### Searching among crystals that contain sulfur for a given minimum direct gap

Which of 13 crystals that contain sulfur has a minimum direct gap of 1.58 eV, to within 0.07 eV? To answer this, the minimum direct gap is calculated for one candidate at a time, with PBE in GPAW 26.7.0. The crystal structures had been relaxed beforehand with another method, PBEsol. For each candidate we already know the mean atomic mass, as listed below.

```
candidate,mean atomic mass (u)
MgBeCdS3 (P3m1),40.3
Te8S (C2),117.0
ZnBe3SO3 (Pm),21.6
BeHgS2 (P-4m2),68.4
AlGa3S6 (R3),42.9
Zn2CdTeS2 (P3m1),72.5
Bi2SO2 (I4/mmm),96.4
MgCd5Se3S3 (Pm),76.6
GePb2Te2S (P3m1),129.0
ZnHgPbS3 (P3m1),94.9
AlGaIn2S6 (P1),51.9
FeTeS (Pmn2_1),71.8
Li2S (Pn-3m),15.3
```

Among crystals that contain sulfur, a higher mean atomic mass has mostly gone together with a smaller minimum direct gap in earlier results, and this is used to choose among the candidates. First, MgCd5Se3S3 is calculated, giving 1.04 eV. The result is below the target. We therefore move to a lower mean atomic mass and take AlGaIn2S6 (51.9 u), which gives 1.47 eV. From the last two results, a straight line suggests a mean atomic mass of about 45.6 u. The remaining candidate closest to this is AlGa3S6 (42.9 u), giving 1.30 eV. With AlGa3S6 the value moved in the wrong direction, which shows that mean atomic mass does not decide everything. The search continues. As the result lies below the target, the next choice is ZnBe3SO3, with a lower mean atomic mass of 21.6 u. It gives 1.52 eV. Since this agrees with 1.58 eV, the crystal sought has been found, after four runs.